The task: among 12 crystals of space group P-6m2, find one whose formation energy is -3.2890 eV/atom, within 0.1000 eV/atom. We run r2SCAN in VASP for one crystal at a time.

First, the mean nearest-neighbour distance of every candidate. Earlier calculations give these values:

```
candidate,mean nearest-neighbour distance (Å)
CaZnGeSb2,2.794
Ti4ZnPbC2,2.332
NaCdCO3F,1.727
LiNi6P4,2.263
Sc7Ti,3.156
TaNi6W,2.505
HfIn2CdO6,2.071
InAgSn2,2.885
HfSiO4,1.693
Sc2AlGaO6,1.940
Pd8SiPb3,2.628
Ga2SbAs,2.693
```

Among crystals of space group P-6m2, a larger mean nearest-neighbour distance mostly goes with a higher formation energy, according to earlier results. That helps us pick the next candidate. First candidate: InAgSn2. Its formation energy is 0.1169 eV/atom. Too high. The next candidate should have a smaller mean nearest-neighbour distance. We choose HfSiO4, whose mean nearest-neighbour distance is 1.693 Å, and get -3.3039 eV/atom. This is the crystal we were looking for.